For TaN (P-62m) we search for the strain along [0001] under uniaxial stress that gives a uniaxial stress of -5.4 GPa within 1.0 GPa. Each run is a PBEsol calculation in VASP. Calculations can be done at -1.6, -0.8, +0.8 and +1.6 %, and at no other setting.

At -1.6 % the result is -10.7 GPa.
The current result is too low. It helps to recall that more stretching needs more tensile stress. Following that, we moved to +0.8 %, with a result of 4.9 GPa.
Drawing a straight line through the last two points puts the target near -0.78 %. So we go to -0.8 %, which gives -5.2 GPa.
That meets the target of -5.4 GPa within the tolerance, so no further runs are needed.